The 11 crystals that contain germanium considered here are calculated one at a time with HSE06 in the unnamed plane-wave code, until one gives a band gap of 1.0 eV within 0.1 eV. All structures used here had first been relaxed with r2SCAN. Each candidate's mean atomic mass, known beforehand, is given in the table below.

```json
[
  {"candidate": "HfCo4Ge6 (I-42m)", "mean atomic mass (u)": 77},
  {"candidate": "SiGeSn2O8 (Cmmm)", "mean atomic mass (u)": 39},
  {"candidate": "SrGeO3 (cubic perovskite)", "mean atomic mass (u)": 42},
  {"candidate": "ZrGeO4 (I4_1/amd)", "mean atomic mass (u)": 38},
  {"candidate": "WMoSi2Ge2 (Amm2)", "mean atomic mass (u)": 80},
  {"candidate": "Si7Ge5 (P3m1)", "mean atomic mass (u)": 47},
  {"candidate": "Fe2SiGe (P2_1)", "mean atomic mass (u)": 53},
  {"candidate": "ZnGeN2 (Pna2_1)", "mean atomic mass (u)": 42},
  {"candidate": "Ni3Pt5Si8Ge8 (I4/mmm)", "mean atomic mass (u)": 82},
  {"candidate": "TiVGe (P-62m)", "mean atomic mass (u)": 57},
  {"candidate": "MgGe2TeO6 (Fm-3m)", "mean atomic mass (u)": 39}
]
```

The choice is guided by earlier results for crystals that contain germanium, in which a higher mean atomic mass is mostly accompanied by a smaller band gap.

The search begins with MgGe2TeO6, which gives 3.4 eV. The result exceeds the target. The next candidate is therefore TiVGe, whose mean atomic mass is higher at 57 u, and it yields 0.0 eV. A linear estimate from the last two results places the target near a mean atomic mass of 52 u. The closest remaining candidate is Fe2SiGe, at 53 u, which yields 0.0 eV. The value lies below the target, so Si7Ge5, whose mean atomic mass of 47 u is lower, is calculated next, giving 1.0 eV. The result falls within the tolerance of the target, so this is the crystal being sought.